Na2Sb4O11 (R-3c): setting the mean nearest-neighbour distance by changing the biaxial strain in the (10-10) plane

The target is a mean nearest-neighbour distance of 2.042 Å for Na2Sb4O11 (R-3c), with a tolerance of 0.001 Å. The biaxial strain in the (10-10) plane is varied, and each setting is calculated with PET-OMat-S+D3(BJ) in UPET. Only the values -1, 0, +1 and +2 % can be sampled in the calculations.

The starting point is 0 %. It gives 2.055 Å. The last value was too high. It is known that stretching a crystal usually moves its atoms apart. This points to -1 % as the next setting. The run gave 2.042 Å. This is within the tolerance of the target. The search ends here.